# Selecting from crystals of space group Pm-3n on the basis of density

Here 10 crystals of space group Pm-3n are searched for a density of 5.933 g/cm³, within 0.200 g/cm³, with one candidate at a time calculated by PBE in VASP. For every candidate the mean atomic mass is already known, as listed below.

| candidate | mean atomic mass (u) |
|---|---|
| Cr | 52 |
| Mo3H | 72 |
| Li | 7 |
| Tl | 204 |
| Ge | 73 |
| Mn | 55 |
| GaAs | 72 |
| GaN | 42 |
| GaP | 50 |
| Si | 28 |

The choice is guided by earlier results for crystals of space group Pm-3n: in these, a higher mean atomic mass mostly comes with a higher density.

To begin with, Tl is calculated and yields 10.635 g/cm³.

Next, because the value is too high, comes Ge, whose mean atomic mass of 73 u is lower. Its result is 6.039 g/cm³.

Since this is within the tolerance of the target value, this crystal is the one that was looked for, found after two runs.